### Setting the mean nearest-neighbour distance of Ga2SeS (single layer) through the biaxial strain in its plane

Which biaxial strain in its plane brings the mean nearest-neighbour distance of Ga2SeS (single layer) to 2.399 Å within 0.002 Å? PBEsol runs in GPAW 26.7.0 decide it. Choice of setting is restricted to -2, -1, 0, +1 and +2 %.

Run 1, at 0 %, gives 2.407 Å.

So far the value is too high. It is known that stretching a crystal usually moves its atoms apart, so the next run uses −2 % and gives 2.388 Å.

By a linear estimate the target lies at about −0.8 %. Next run at −1 %, the nearest setting: 2.398 Å.

That meets the target of 2.399 Å within tolerance after three runs. Search complete.